To identify the biaxial strain in the (10-10) plane giving an in-plane stress of -0.9 GPa (tolerance 0.1 GPa) for MnTe (wurtzite), we performed PBEsol calculations in VASP at several settings. Runs are available at -2, -1, +1 and +2 % and at no other settings.

At +1 %, the calculated value is 0.5 GPa. The current value is too high. As more stretching needs more tensile stress, the appropriate next setting is -1 %, and this yields -0.5 GPa. The last two values, joined by a straight line, point to about -1.8 %. Since -2 % is the closest available setting, it was used next and gives -0.9 GPa. As this falls within the tolerance, the search stops, having taken three runs in total.